## Choosing the share of B replaced by Ga to tune the band gap of BN (zinc blende)

At which share of B replaced by Ga does the band gap of BN (zinc blende) reach 1.7 eV, within 0.1 eV? Calculations with WC in FLEUR answer this. All crystal structures had been relaxed with r2SCAN before these calculations. No setting other than 0, 25, 50, 75 and 100 % can be run.

First result: 2.5 eV, at 75 %. This exceeds the target, but a single run cannot show the direction. At 25 %, the second run yields 3.6 eV. Wrong direction, so we switch to 100 % on the other side and obtain 1.7 eV. The result is within tolerance, which ends the search after three runs.